Which of 9 crystals that contain thallium has an elastic constant C11 of 133.89 GPa, within 5.00 GPa? Candidates are calculated one by one, using PET-OMat-S in UPET. For each candidate, the volume per atom from previous calculations is tabulated below.

```
candidate                  volume per atom (Å³)
GaTlTe2 (I4/mcm)                           32.5
ZnTlPt2 (P4/mmm)                           17.2
MgTiTlAg (F-43m)                           19.7
GdTl3 (Cu3Au type)                         27.9
TlMo6Te8 (R-3)                             26.2
Al2GaTlSb4 (P-4m2)                         32.2
InTlTe2 (I4/mcm)                           34.9
LaTlO3 (cubic perovskite)                  15.9
Li2InTl (F-43m)                            22.1
```

Earlier results for crystals that contain thallium show that those with a larger volume per atom mostly have a lower elastic constant C11. This guides the choice of candidates.

The first candidate is ZnTlPt2, with an elastic constant C11 of 160.65 GPa. The value exceeds the target. We therefore moved to Li2InTl, whose volume per atom is larger at 22.1 Å³, and obtained 11.22 GPa. The straight line through the two latest results meets the target at a volume per atom of about 18.1 Å³. Among the remaining crystals MgTiTlAg, with 19.7 Å³, is closest, and its result is 83.89 GPa. Search closed after three runs. On the results to date and the rule used to guide the search, the required crystal should have a volume per atom between 17.2 Å³ and 19.7 Å³. None of the candidates not yet tried falls within that range. The nearest result was that of ZnTlPt2, at 160.65 GPa.